Biaxial strain in the (100) plane needed for a given Fermi velocity in IrRu3 (Imm2)

This entry records a search for the biaxial strain in the (100) plane at which IrRu3 (Imm2) attains a Fermi velocity of 6.42 ×10⁵ m/s to within 0.02 ×10⁵ m/s, using r2SCAN+rVV10 in VASP 6.6.1. All structures were first relaxed with PBEsol, and the properties were then calculated on those geometries. Calculations for this entry are available only at -1.6, -0.8, 0, +0.8 and +1.6 %.

The opening run is made at 0 % and comes out at 6.31 ×10⁵ m/s. The value is too low so far, and with a single data point the direction is not yet known. The second run, at −1.6 %, comes out at 6.50 ×10⁵ m/s.

A straight line through the last two runs reaches the target at about −0.93 %. The nearest available setting is −0.8 %, which gives 6.42 ×10⁵ m/s. This meets the target of 6.42 ×10⁵ m/s within the tolerance, and the search is complete.